Among 10 crystals of space group Fddd, one with a maximum zone-centre phonon frequency without LO shift of 237.18 cm⁻¹, within 30.00 cm⁻¹, was sought. Candidates were calculated one after another with PBEsol in the unnamed plane-wave code.

The table below records the mean nearest-neighbour distance of each candidate, taken from earlier calculations.

```
candidate,mean nearest-neighbour distance (Å)
Si2Ge,2.5900
ZrSi2,2.6427
ThOs2B2,2.2354
InOF,2.1427
TaSi2,2.5373
Ag2SO4,1.7202
WSi2,2.5804
VSi2,2.4539
In2Ru,2.7763
Na2SO4,1.7324
```

For crystals of space group Fddd, earlier results indicated that the maximum zone-centre phonon frequency without LO shift was mostly lower when the mean nearest-neighbour distance was larger. Candidates were picked on that basis. For ThOs2B2, the first candidate, the result was 820.90 cm⁻¹. The result lay above the target. The next candidate, In2Ru, had a larger mean nearest-neighbour distance (2.7763 Å) and gave 225.84 cm⁻¹. The search ended with In2Ru, which gave 225.84 cm⁻¹ and met the target.